Sought: a crystal among 11 crystals that contain gallium with a band gap of 2.26 eV, to within 0.07 eV. Calculations use HSE06@PBE in GPAW, one candidate after another. Geometries come from a prior relaxation with PBE. The mean atomic mass of each candidate is already known:

```
candidate            mean atomic mass (u)
GaN (wurtzite)                         42
AlGa3In4N8 (P-4)                       50
AlGaO3 (Cm)                            29
AlGa4InP6 (P3m1)                       51
AlGa2P3 (C222_1)                       43
Ga4InAs4P (Cm)                         72
Al2GaP3 (Cm)                           36
NbGaSn2O6 (P4/mmm)                     50
Al2GaP3 (Cc)                           36
Al3GaIn2As6 (Cm)                       69
Al4Ga2SbAs4P (C222)                    58
```

Among crystals that contain gallium, a higher mean atomic mass mostly goes with a smaller band gap, according to earlier results. The choice of candidate follows this. Al2GaP3 (Cm) comes first. Its band gap is 2.39 eV. The result is too high. Next is GaN, whose mean atomic mass is higher at 42 u, and it gives 2.93 eV. Against expectation, the value for GaN moves off target. Other factors besides mean atomic mass play a part, and the search goes on. Since the value is too high, AlGa4InP6 follows, with its higher mean atomic mass of 51 u. The result is 1.66 eV. Too low, so the search moves to a lower mean atomic mass. AlGa3In4N8, at 50 u, gives 1.44 eV. AlGa3In4N8 goes the wrong way, which shows that mean atomic mass is not all that matters. The search continues from here. Since the value is too low, AlGa2P3 follows, with its lower mean atomic mass of 43 u. The result is 2.31 eV. That meets the target: AlGa2P3, with 2.31 eV, found in five runs.